We search 11 crystals that contain aluminium for an effective hole mass of 0.870 mₑ within 0.030 mₑ, running r2SCAN+D3(BJ)-ATM in the unnamed code for one candidate after another.

For each candidate, the band gap is already known from previous calculations:

| candidate | structure | band gap (eV) |
|---|---|---|
| AlGaAg2S4 | I-4 | 2.083 |
| Al3Sb2As | P3m1 | 0.720 |
| Zn3Al3SbAs2Se3 | Cm | 1.545 |
| Sc2AlIn2N5 | R3m | 2.186 |
| Al5SbAs4 | Imm2 | 1.210 |
| BaHfAl2O6 | R32 | 3.802 |
| Al2In2SbAsP2 | Pmm2 | 1.152 |
| AlCl3 | C2/m | 5.860 |
| Sc3Al3In5BN12 | P31m | 1.390 |
| La2YAl3O9 | P-3m1 | 3.784 |
| AlGaIn2Sb3As | Cm | 0.464 |

Earlier results for crystals that contain aluminium show that those with a larger band gap mostly have a larger effective hole mass. This guides the choice of the next candidate.

We start with BaHfAl2O6. Its effective hole mass comes out as 1.076 mₑ. The result is above the target. We move to a smaller band gap and try La2YAl3O9 (3.784 eV), which gives 0.858 mₑ. With this result, the sought crystal is found and the search is complete.